Screening crystals that contain zinc for a target band gap

Question: which of 12 crystals that contain zinc has a band gap of 0.912 eV, within 0.100 eV? The band gap is calculated with PBE in GPAW 26.7.0, one candidate at a time. Relaxation of the structures was done earlier with PBEsol, not with the method used here.

Below, the mean atomic mass of each candidate, known in advance.

```
candidate            mean atomic mass (u)
Mg2Zn2SiGeO8 (Imm2)                 29.15
ScZn2S3F (P-6m2)                    41.56
Li2Zn5Pt5 (Cmm2)                   109.68
MgZnCd2O4 (P3m1)                    47.31
ZnCdF4 (Cmmm)                       42.30
ZnTe (NiAs type)                    96.49
Mg2ZnO3 (I4/mmm)                    27.00
Zn2Sn3O8 (C2/m)                     47.30
MgZnO2 (F-43m)                      30.42
Zn2CdSnO4 (Pm)                      53.23
ScZn2Te3F (P-6m2)                   82.50
Zn3As2S2Cl8 (C2/m)                  46.25
```

Earlier results for crystals that contain zinc show that a higher mean atomic mass mostly goes with a smaller band gap, which guides the choice.

The first candidate, Zn3As2S2Cl8, gives 2.414 eV. This is too high. The next candidate should have a higher mean atomic mass. ScZn2Te3F, at 82.50 u, gives 0.000 eV. Since the result falls short of the target, the next candidate is chosen with a lower mean atomic mass. This is Zn2CdSnO4, with a mean atomic mass of 53.23 u, and its calculation yields 0.383 eV. The result is too low. Next comes Zn2Sn3O8, whose mean atomic mass is lower (47.30 u). It gives 1.498 eV. Linear estimate: a mean atomic mass of about 50.42 u. Nearest remaining candidate MgZnCd2O4 (47.31 u), result 0.407 eV. Outcome: none. By the search rule and the results so far, the mean atomic mass should lie between 47.30 u and 47.31 u. No remaining candidate has a mean atomic mass in that interval. The nearest value came from MgZnCd2O4 (0.407 eV).